At which share of Nb replaced by Ta does the Debye temperature of Nb (bcc) reach 207 K, within 2 K? Calculations with PET-OMAD-S in UPET answer this. The available runs use 0, 25, 50, 75 and 100 %, and nothing lies in between.

Starting at 50 %, we find 163 K. The result lies below the target, and one run leaves the direction open. We therefore calculate at 100 % and find 160 K. Since the value moves away from the target, the search continues on the other side at 25 % and finds 180 K. The value moves toward the target without reaching it. A run further on, at 0 %, returns 207 K. That is close enough to the target of 207 K, and the search ends here.

The table below lists every run described above, in the order in which we make them.

| share replaced (%) | elastic Debye temperature (K) |
|---|---|
| 50 | 163 |
| 100 | 160 |
| 25 | 180 |
| 0 | 207 |